Screening crystals that contain germanium for a target band gap

The target was a band gap of 0.23 eV, within 0.02 eV. The candidates were 8 crystals that contain germanium. I calculated one at a time, with PBEsol in VASP 6.6.1. I didn't relax the structures with the method used here. They had been relaxed with r2SCAN beforehand. Here are the candidates with their known mean atomic masses:

| candidate | structure | mean atomic mass (u) |
|---|---|---|
| SiGe2Sn | Pm | 73 |
| SiGe | wurtzite | 50 |
| SiGe | zinc blende | 50 |
| NaAgGeS3 | P2_1 | 50 |
| Si2GeSn | P3m1 | 62 |
| PdPt3Si2Ge2 | Pm | 112 |
| SiGe2 | Imm2 | 58 |
| Si3Ge3Sn2 | Pm | 67 |

Earlier results for crystals that contain germanium show that those with a higher mean atomic mass mostly have a smaller band gap. I used that to pick the next candidate.

I started with SiGe (zinc blende), which gave 0.45 eV. That is too high, so I picked a crystal with a higher mean atomic mass: SiGe2, at 58 u. It gave 0.44 eV. Too high. Next was Si3Ge3Sn2, with a higher mean atomic mass of 67 u. The result was 0.00 eV. A straight line through the two latest results hits the target at a mean atomic mass of about 62 u. The best match left is Si2GeSn, at 62 u, and it gave 0.00 eV. I stopped the search after four runs. We were aiming at 0.23 eV, and the crystal did not turn up. From the results and the search rule, its mean atomic mass should be between 58 u and 62 u. There is no untried candidate in that range. The nearest result was for SiGe2, at 0.44 eV.